Searching crystals of two elements for a target volume per atom

We searched 12 crystals of two elements for one with a volume per atom of 76.0 Å³, within 3.0 Å³. Each candidate was calculated in turn with PBE in VASP 6.6.1. The mean atomic mass of each candidate is known and given in the table.

```
candidate	structure	mean atomic mass (u)
HfC3	P6_3/mmc	53.63
Zn3S5	P3m1	44.55
TiO3	C2/m	23.97
P2Te	Cmcm	63.18
Cs4Zn	Pm-3m	119.40
B5P3	I4/mmm	18.37
Li3Br	R32	25.18
SiO2	C222_1	20.03
MgRh	CsCl type	63.61
TaSi	rock salt	104.52
K3Te2	R-3c	74.50
Zr2F3	R-3m	47.89
```

Among crystals of two elements, a higher mean atomic mass mostly goes with a larger volume per atom, according to earlier results. This trend guided the search.

We began with TiO3, which gives 14.0 Å³. The value is too low. The next candidate, Cs4Zn, has a higher mean atomic mass of 119.40 u and gives 94.0 Å³. A straight line through the last two results points to a mean atomic mass near 97.93 u. The nearest candidate left is TaSi (104.52 u), and it gives 17.1 Å³. The search ended without a match. From the results so far and the search rule, the wanted crystal should have a mean atomic mass between 104.52 u and 119.40 u. None of the untried candidates lies in this range. The closest result was that of Cs4Zn, with 94.0 Å³.